Target for ZnSnO3 (C2/m): uniaxial stress of 3.2 GPa, tolerance 0.4 GPa. The setting varied is strain along [010] under uniaxial stress. Calculations use rigid-ion Morse in LAMMPS. Runs are possible only at -2, -1, +1 and +2 %.

Run 1: −2 %, result −5.0 GPa. Current result: too low. Because more stretching needs more tensile stress, +1 % is the setting to try next. The run gives 2.3 GPa.

Right direction, not far enough. Next run at +2 %: 4.5 GPa. No setting meets the target. +1 % and +2 % are neighbours, and 3.2 GPa lies between their results, but neither result is within tolerance. The closest is +1 % at 2.3 GPa. A straight line between the two results reaches 3.2 GPa at about +1.4 %.